# Locating the pressure that gives AlInO3 (cubic perovskite) a chosen volume per atom

The aim is to find the pressure at which the volume per atom of AlInO3 (cubic perovskite) reaches 10.353 Å³, to within 0.020 Å³. Calculations with revPBE in SIESTA are used for this. The choice of setting is confined to 0, 2, 4, 6 and 8 GPa.

The first run, at 0 GPa, gives 10.475 Å³. Current value: too high. As pressure lowers the volume per atom, the search turns to 4 GPa, which returns 10.246 Å³. A linear estimate from the last two runs puts the target near 2.1 GPa. The closest setting available, 2 GPa, gives 10.358 Å³. The result is close enough to the target, and no further runs are needed.